# Finding a crystal with a set heat capacity at 300 K among crystals of three elements

Among 13 crystals of three elements, we look for one with a heat capacity at 300 K of 21.2 J/(K·mol of atoms) within 0.4 J/(K·mol of atoms). PET-OMAD-S calculations in UPET 0.3.1 handle one candidate after the other. The mean atomic mass is available in advance for every candidate and appears in the table below.

```
candidate,structure,mean atomic mass (u)
LiAl2Pd,Heusler,41.83
HfInAu2,Heusler,171.81
HfTi2B6,R-3m,37.68
AlRu2W,Heusler,103.24
Ga3BN4,P-43m,34.50
CaMg2Bi2,P-3m1,101.33
Al2InP3,Imm2,43.62
MgCdTe2,P3m1,97.98
Sc2Si2O7,C2/m,23.46
Pd6SnPb,Fm-3m,120.55
Mg3ZnTe4,P-43m,81.09
BaHI,P4/nmm,88.41
Li9Bi2Sb,Immm,50.18
```

This trend holds for crystals of three elements in earlier results: as the mean atomic mass gets higher, the heat capacity at 300 K mostly gets higher. It guides which candidate comes next.

1. The search begins with Mg3ZnTe4, which gives 23.7 J/(K·mol of atoms).
2. The result exceeds the target. We pick Al2InP3, with a lower mean atomic mass of 43.62 u, and obtain 21.4 J/(K·mol of atoms).

This crystal meets the target, and the search ends.